**Setting the volume per atom of Si6SnPb (R3m) through the biaxial strain in the (0001) plane**

The biaxial strain in the (0001) plane is sought at which the volume per atom of Si6SnPb (R3m) reaches 24.44 Å³, within 0.03 Å³. This is answered by calculations with GFN1-xTB in tblite 0.8.0. Available settings: -1.5, -1, -0.5 and 0 %. No other settings can be run.

The search is started at 0 %. The result is 24.63 Å³. The present value is too high. The side to search is set by a known relation: stretching a crystal usually gives it more volume. Accordingly -0.5 % is used. It yields 24.46 Å³. This is within the tolerance, and the search ends.